Which of 15 crystals that contain palladium has a maximum zone-centre phonon frequency without LO shift of 281.07 cm⁻¹, to within 8.00 cm⁻¹? Each candidate is calculated in turn with PET-OMAD-S in UPET.

Earlier calculations give the following volume per atom for the candidates:

```
candidate,structure,volume per atom (Å³)
AuPdSn8,C222,24.1
LiPd2Sn,Heusler,15.2
PdAsS,P2_13,17.4
InPd2Ge,Pmn2_1,17.1
ZnAl2Pd,Heusler,14.4
ZrPd2,I4/mmm,16.7
Pd2Pt2Si3Ge,Pm,15.0
PdSe2,Pa-3,19.4
PdPtTe2,P-3m1,21.4
Y4InPd4Bi,P4/m,21.7
Ti2VPd3Ge3,Amm2,14.9
Cd3Pd,Cu3Au type,18.0
Cd3Pd3P2,Pm,17.3
Al4AuPd,R-3m,17.5
Pd2Pt3,C2/m,14.8
```

The choice is guided by earlier results for crystals that contain palladium: in these, the maximum zone-centre phonon frequency without LO shift is mostly lower where the volume per atom is larger.

The search starts with Pd2Pt2Si3Ge, which gives 386.27 cm⁻¹.

Since this lies above the target, the next candidate is PdSe2, with a larger volume per atom of 19.4 Å³. It gives 191.00 cm⁻¹.

The last two results, joined by a straight line, reach the target at a volume per atom of approximately 17.4 Å³. The next candidate is therefore PdAsS (17.4 Å³), giving 320.65 cm⁻¹.

A linear estimate from the last two results points to a volume per atom of roughly 18.0 Å³. The closest remaining candidate is Cd3Pd, at 18.0 Å³, which gives 174.92 cm⁻¹.

A straight line through the last two results puts the target at a volume per atom of about 17.6 Å³. Of the candidates left, Al4AuPd comes nearest (17.5 Å³), and it gives 281.50 cm⁻¹.

This is the crystal that matches 281.07 cm⁻¹, so the search finishes here.